# LiAsO3 (R-3): finding the biaxial strain in the (0001) plane that gives the wanted strain normal to the plane

Our target is a strain normal to the plane of 0.177 % for LiAsO3 (R-3), within 0.040 %. We vary the biaxial strain in the (0001) plane and calculate each setting with PET-OMAD-S in UPET. At present the workflow accepts just the settings -1.6, -0.8, +0.8 and +1.6 %.

We begin with a run at +1.6 %, which gives -0.317 %. The result so far is too low. Since a crystal that is stretched in a plane usually gets thinner across it, the search moves to -0.8 %, which gives 0.192 %. That meets the tolerance, and the search for 0.177 % ends here. If we interpolate between the runs, exactly 0.177 % falls at about -0.729 %.